Target: a volume per atom of 33.48 Å³ (within 0.10 Å³) for Bi (R-3m). The pressure is varied and each setting is calculated with PBEsol in GPAW. The entries for this crystal cover 0, 1, 2 and 4 GPa and no other settings.

A first calculation at 2 GPa yields 32.84 Å³. The value so far is too low. Since pressure lowers the volume per atom, the next run uses 0 GPa, which gives 34.34 Å³.

The last two results, joined by a straight line, point to about 1.1 GPa. At 1 GPa, the nearest setting, the result is 33.53 Å³. With this run the target of 33.48 Å³ is reached within the tolerance, after three runs in all.